# Search for the share of O replaced by S that gives Zr2HfTiO8 (C222) a target formation energy

The share of O replaced by S is to be found at which Zr2HfTiO8 (C222) has a formation energy of −3.6220 eV/atom, within 0.1000 eV/atom. Calculations are done with HSE06 in VASP. The available settings are limited to 0, 25, 50, 75 and 100 %.

A first run at 50 % gives −2.3235 eV/atom. The value is too high, and the direction to go is not yet clear. A second run at 0 % gives −3.5536 eV/atom. This is close enough to the target. The search was completed in two runs.